This part of the report searches 12 films that contain tellurium for one with an electron affinity of 3.2 eV, within 0.1 eV, and the electron affinity of each candidate is calculated in turn with PBE in GPAW. The crystal structures used here had already been relaxed with r2SCAN before these calculations were carried out.

For each of the candidates, the band gap had already been calculated previously, and the values are listed below.

```
candidate,crystal structure,film,band gap (eV)
SnPb2Te2Se(100),Imm2,8.9 Å,0.54
CdHgTeS(11-20),P3m1,8.7 Å,1.18
Tl2CdGeTe4(100),I-42m,12.5 Å,0.82
AuTeI(001),P2_1/c,10.7 Å,0.96
HgCdTe2(11-20),P3m1,11.5 Å,0.98
ZnCdTeSe(11-20),R3m,8.6 Å,1.50
MgTe(11-20),wurtzite,11.5 Å,2.63
SnPbTeSe(100),P4/nmm,4.4 Å,1.09
MgCd2Te2Se(010),Cm,4.5 Å,2.28
GeSnTe2(010),Cm,12.9 Å,0.66
MgHgTeSe(11-20),R3m,4.4 Å,2.22
ZnCd2Te3(100),Imm2,8.9 Å,1.60
```

Since earlier results for films that contain tellurium show that a larger band gap generally comes with a smaller electron affinity, this was used as a guide in the search.

The search begins with HgCdTe2(11-20), for which the calculation gives 4.2 eV. The value is above the target, so the search moves to a candidate with a larger band gap. This is MgTe(11-20), whose band gap is 2.63 eV, and it gives 3.3 eV. Since this result lies within the tolerance, this crystal is the one being looked for, and the search was complete after two runs.